## Finding the share of Ti replaced by Hf that gives Ti5Ta3Si8 (Pmm2) the wanted volume per atom

For Ti5Ta3Si8 (Pmm2) we search for the share of Ti replaced by Hf that gives a volume per atom of 15.72 Å³ within 0.09 Å³. Each run is a PET-OMat-S calculation in UPET. Only 0, 20, 60, 80 and 100 % are available as settings for a run.

Starting point: 100 %, which gives 17.13 Å³. The first run sat at one end of the available range and came out too high, so only settings on one side remain. The next run uses 60 % and gives 16.36 Å³. Fitting a straight line to the last two runs gives an estimate of about 27 %. We take 20 %, as close as we can get, and obtain 15.75 Å³. This is within the tolerance, and the search is complete after three runs.